### Finding the pressure that gives GaInN2 (P3m1) a target lattice parameter c

For GaInN2 (P3m1), I want the pressure that puts the lattice parameter c at 5.5480 Å, within 0.0040 Å. The runs use PBE in VASP. I could only run the calculations at 0, 2, 4, 6 and 8 GPa.

Starting at 0 GPa, I get 5.5621 Å. Because pressure usually shortens the lattice parameters and the current value is too high, the next setting to try is 4 GPa. It gives 5.5191 Å. A straight line through the last two runs reaches the target at about 1.3 GPa. The nearest available setting is 2 GPa, which gives 5.5398 Å. None of the available settings gives a result within the tolerance. The target of 5.5480 Å sits between the values for 0 GPa and 2 GPa, which are neighbours. Of the two, 2 GPa is closer, at 5.5398 Å. Drawing a straight line between them, I estimate the target at about 1.3 GPa.